Here we search among 8 sheets that contain tin for a crystal with an electron affinity of 3.324 eV, give or take 0.100 eV. Each candidate is calculated separately with r2SCAN+D3(BJ) in VASP. It is important to know that the atomic positions and cell shapes came from an earlier relaxation with PBE+D3(BJ). Before we start, it helps to look at what earlier calculations tell us. The following table gives the band gap for each candidate.

```
candidate	form	band gap (eV)
Sn3Se2S4	single layer	1.269
SnSe2	single layer	1.039
SnO2	single layer	3.162
MgSn2O3	2 layers	1.339
BaSnF4	2 layers	3.817
Mg2SnBr6	2 layers	3.059
Na2SnH6O6	single layer	4.626
SnPbO2	2 layers	1.931
```

A helpful pattern comes from earlier results for sheets that contain tin: when the band gap is larger, the electron affinity is mostly smaller. We use this to decide where to look.

Our first choice is SnPbO2. Its electron affinity turns out to be 3.662 eV.

This is too high, so we next try a crystal with a larger band gap: Mg2SnBr6, whose band gap is 3.059 eV. It gives 3.392 eV.

This crystal therefore meets the target of 3.324 eV within the tolerance, and the search stops after two runs.